A crystal with a set ionisation energy among films that contain fluorine

The aim is to find, among 10 films that contain fluorine, one with an ionisation energy of 8.109 eV, within 0.200 eV. Candidates are calculated one by one with PBEsol in VASP 6.6.1.

From earlier calculations, the candidates have the following band gaps:

| candidate | crystal structure | film | band gap (eV) |
|---|---|---|---|
| Cd3Br4F2(100) | I4/mmm | 11.9 Å | 1.78 |
| KSbF6(001) | Fm-3m | 4.5 Å | 5.46 |
| Li2BrF(11-20) | – | 8 Å, F at the surface | 4.87 |
| K3Ca3Se2C3O7F3(11-20) | – | 8 Å, Se at the surface | 2.87 |
| CsF(110) | rock salt | 8.5 Å | 4.43 |
| CaHF(110) | half-Heusler | 7.6 Å | 4.00 |
| ScOF(010) | P2_1/c | 5.1 Å | 2.66 |
| SnF2(001) | P4_12_12 | 8.2 Å | 3.61 |
| CaF2(111) | fluorite | 6.3 Å | 6.71 |
| Cs2HF(11-20) | R-3m | 8.6 Å | 2.40 |

In earlier results for films that contain fluorine, those with a larger band gap mostly have a higher ionisation energy. The choice of candidate follows this trend.

First calculated is Cd3Br4F2(100): 6.898 eV.

Since the result lies below the target, ScOF(010) comes next, with a larger band gap of 2.66 eV. Its value is 3.862 eV.

For ScOF(010), the result moved away from the target. The band gap is only a rough guide, and another candidate comes next. A larger band gap should raise the result, so CaF2(111) (6.71 eV) follows and gives 8.063 eV.

This crystal is the one sought, and the search ends.